For PdPtGe2 (Pmn2_1), we look for the pressure that gives a mean nearest-neighbour distance of 2.5233 Å, to within 0.0010 Å. Each run is a PBE calculation in SIESTA 5.4.2. The choice is restricted to 0, 2.5, 5 and 7.5 GPa, since these are the only settings at which a run can be made.

The search opens with a run at 5 GPa, which gives 2.5157 Å. So far the value is too low. Physics gives a clear hint here: pressure usually brings the atoms closer together. Following that hint, we move to 2.5 GPa and obtain 2.5234 Å. This result lies within the tolerance, which completes the search. An exact value of 2.5233 Å would lie, by interpolation, at about 2.53 GPa.